The biaxial strain in the (001) plane at which the mean nearest-neighbour distance of ScTaO4 (P2_1/c) comes to 1.9473 Å, within 0.0010 Å, is sought. Calculations were performed with PBE in VASP. No settings other than -3.6, -2.4, -1.2 and 0 % were considered in the calculations.

The value obtained in the first run, at 0 %, is 1.9683 Å.
The next run used -1.2 %, which gave 1.9574 Å. This setting was chosen on the side indicated by physics, since stretching a crystal usually moves its atoms apart and the preceding value was too high.
By a linear estimate from the last two runs, the target lies at about -2.3 %. The run is made at the nearest available setting, -2.4 %, and gives 1.9474 Å.
The target 1.9473 Å is thereby reached within the tolerance, and no further runs were made.

All runs described above are listed in the table below, in the order in which they were carried out.

| strain (%) | mean nearest-neighbour distance (Å) |
|---|---|
| 0 | 1.9683 |
| -1.2 | 1.9574 |
| -2.4 | 1.9474 |